The minimum direct gap of Mg2ZnO3 (P-3m1) as a function of biaxial strain in the (11-20) plane

This section reports on a search for the biaxial strain in the (11-20) plane at which Mg2ZnO3 (P-3m1) attains a minimum direct gap of 3.13 eV, with a tolerance of 0.01 eV. All runs use PBEsol in VASP. Runs are possible at -1, -0.5, 0, +0.5 and +1 % and at no other settings.

The initial run was made at -0.5 % and produced 3.17 eV.
This value is too high, and a single run does not show in which direction to proceed. A second run was therefore made at -1 %, giving 3.21 eV.
A straight line through the last two runs reaches the target at about 0.00 %. The nearest available setting is 0 %, which gave 3.13 eV.
This lies within the tolerance of the target, and the search is concluded after three runs.

The table below gives the complete record of runs, arranged in the order in which they were made.

| strain (%) | minimum direct gap (eV) |
|---|---|
| -0.5 | 3.17 |
| -1 | 3.21 |
| 0 | 3.13 |